The biaxial strain in the (010) plane at which Bi3SbTe4Se2 (Pm) reaches a target strain normal to the plane

At which biaxial strain in the (010) plane does the strain normal to the plane of Bi3SbTe4Se2 (Pm) come to -0.4 %, within 0.1 %? We determine this with HSE06+D3 in VASP 6.6.1. Only the settings -2, -1, +1 and +2 % are open to calculation.

The search begins at -2 %, where the result is 0.9 %. The current result is too high. It is known that a crystal that is stretched in a plane usually gets thinner across it. The search accordingly steps to -1 %, where the value becomes 0.4 %. From a linear estimate through the last two runs, the target lies at about +0.6 %. The closest setting we can use is +1 %, which gives -0.4 %. This lies within the tolerance of the target, so the search ends.